At which biaxial strain in the (001) plane does the density of MgHfZn4 (Pmma) reach 8.001 g/cm³, within 0.010 g/cm³? We answer this with a series of PET-MAD-S 1.6 calculations in UPET. Because the runs could be performed only at -0.75, 0, +0.75 and +1.5 %, the search for the wanted value is restricted to these settings.

Starting at +1.5 %, the calculation returns 7.865 g/cm³. The value so far was too low. Because stretching a crystal usually lowers its density, the next run used +0.75 %, which gave 7.935 g/cm³. Following a linear estimate of about +0.04 % from the last two runs, we take the closest available setting, 0 %, which gives 8.006 g/cm³. The value is therefore acceptable, and the search concludes after three runs in total.